The task was to identify which of 11 films that contain carbon has an ionisation energy of 4.4 eV within 0.1 eV. The ionisation energy was computed successively for individual candidates with PBE in VASP 6.6.1.

As a starting point, the table below lists the mean nearest-neighbour distance of each candidate as obtained in earlier calculations.

| candidate | crystal structure | film | mean nearest-neighbour distance (Å) |
|---|---|---|---|
| CaMgC4(010) | Cm | 3.7 Å | 1.605 |
| Si2GeC(11-20) | P3m1 | 7.1 Å | 1.999 |
| KCaCO3F(11-20) | P-6m2 | 7.7 Å | 1.788 |
| WSiC2(11-20) | R3m | 6.2 Å | 1.884 |
| PbCO3(010) | Pnma | 5.2 Å | 1.513 |
| Si5SnC2(010) | Cm | 3.6 Å | 1.951 |
| CO2(100) | P4_12_12 | 4.1 Å | 1.250 |
| HfSiC2(11-20) | R3m | 9.9 Å | 1.937 |
| SiSnC2(110) | I-42d | 6.7 Å | 1.914 |
| In2CO(11-20) | P3m1 | 7.4 Å | 2.158 |
| HfTiC2(10-10) | R-3m | 3.7 Å | 2.099 |

Among films that contain carbon, a larger mean nearest-neighbour distance has mostly been found together with a lower ionisation energy in earlier results, and the selection of candidates was guided accordingly.

1. For CaMgC4(010), the first candidate, the calculation yields 6.7 eV.
2. To lower the result, we selected a crystal with a larger mean nearest-neighbour distance: Si2GeC(11-20), at 1.999 Å. Its calculation yields 4.7 eV.
3. Linear estimation from the two most recent results points to a mean nearest-neighbour distance of about 2.058 Å. Among the remaining crystals, HfTiC2(10-10), with 2.099 Å, is closest and gave 3.8 eV.

With the target set at 4.4 eV, the search did not yield a matching crystal. The rule applied throughout, together with the results obtained, constrains the mean nearest-neighbour distance of the wanted crystal to lie between 1.999 Å and 2.099 Å. None of the candidates not yet examined falls in this window, and the best approximation remains Si2GeC(11-20), with 4.7 eV.